Finding the strain along [1-100] under uniaxial stress at which TiS (NiAs type) reaches a given mean nearest-neighbour distance

The mean nearest-neighbour distance of TiS (NiAs type) should reach 2.4488 Å, within 0.0010 Å. The strain along [1-100] under uniaxial stress needed for this is found from r2SCAN+rVV10 calculations in VASP 6.6.1. Calculations are available only at the following settings: -3.6, -2.4, -1.2 and 0 %.

At 0 %, the first run yields 2.4725 Å. It is known that stretching a crystal usually moves its atoms apart. As the value is too high, the search moves to -2.4 % and obtains 2.4564 Å. A straight line through the last two runs reaches the target at about -3.5 %. The nearest available setting, -3.6 %, gives 2.4487 Å. The target of 2.4488 Å is thus met within the tolerance, and the search stops here.